**Identifying, among crystals that contain carbon, a crystal with the required band gap**

There are 11 crystals that contain carbon to choose from, and the aim is a band gap of 3.3 eV, within 0.1 eV. Each candidate's band gap is computed separately at the HSE06 level in the unnamed code. The crystal structures had previously been relaxed with PBE. The candidates, together with their mean atomic mass, already known, are set out below.

| candidate | mean atomic mass (u) |
|---|---|
| Sc2CO (R3m) | 29.48 |
| TiSiC2 (P-4m2) | 24.99 |
| Sn2CO6 (C222) | 38.38 |
| KCaCO3F (P-6m2) | 22.60 |
| Nb3VC2 (P3m1) | 58.95 |
| Si6SnC7 (R3m) | 26.52 |
| KCdCO3F (P-6m2) | 32.93 |
| Cr2CN (P4/mmm) | 32.50 |
| Hf2CN (P4/mmm) | 95.75 |
| Ga2CO (R3m) | 41.86 |
| HfSiC2 (P6_3mc) | 57.65 |

The choice is guided by earlier results for crystals that contain carbon, in which the band gap is mostly smaller where the mean atomic mass is higher.

Starting with HfSiC2, one obtains a band gap of 1.7 eV.

This is too low, so a crystal with a lower mean atomic mass is taken next: Sn2CO6, whose mean atomic mass is 38.38 u. It gives 3.3 eV.

The target of 3.3 eV is matched to within the tolerance, and the search among the crystals stops here.